The aim was to find the strain along [11-20] under uniaxial stress at which the minimum direct gap of SnSe2 (CdI2 type) reached 1.125 eV, within 0.010 eV. This was answered with G0W0@PBE calculations in VASP. Relaxation of the structures had been done with PBE+D3(BJ), ahead of the calculations listed here. The set of settings was fixed in advance at 0, +0.75, +1.5 and +2.25 %, so runs could be made at these values only.

A first run at 0 % gave 1.304 eV.

After the first run at an extreme setting gave a value that was too high, the search was limited to settings on one side. The result for +1.5 % was 1.128 eV. This was within the tolerance, and the search ended after two runs.